Screening crystals of space group P-3m1 for a target minimum direct gap

Using VASP with r2SCAN, candidates from 10 crystals of space group P-3m1 are calculated one by one until one has a minimum direct gap of 0.86 eV within 0.08 eV.

From earlier calculations, each candidate has a known formation energy:

```
candidate,formation energy (eV/atom)
Zr2GeO6,-2.8332
CaMg2Sb2,-0.8796
Sr3SeO2,-2.6488
Sr3HfTi2O9,-3.5665
KNaBr2,-1.9549
YIn5N6,-0.2969
SrCa2As2,-1.4011
BaAg2Se2,-1.0193
AlBiO3,-1.7877
Ba2NF,-1.9999
```

For crystals of space group P-3m1, a higher formation energy has mostly gone with a smaller minimum direct gap in earlier results. The choice is guided by that.

For Sr3SeO2, the first candidate, the minimum direct gap is 2.45 eV.

Since the result exceeds the target, SrCa2As2 follows, with a higher formation energy of −1.4011 eV/atom, and yields 2.29 eV.

Above target, so the search moves to a higher formation energy: YIn5N6 at −0.2969 eV/atom gives 0.86 eV.

This is the crystal that was looked for. It meets 0.86 eV, and the search needed three runs.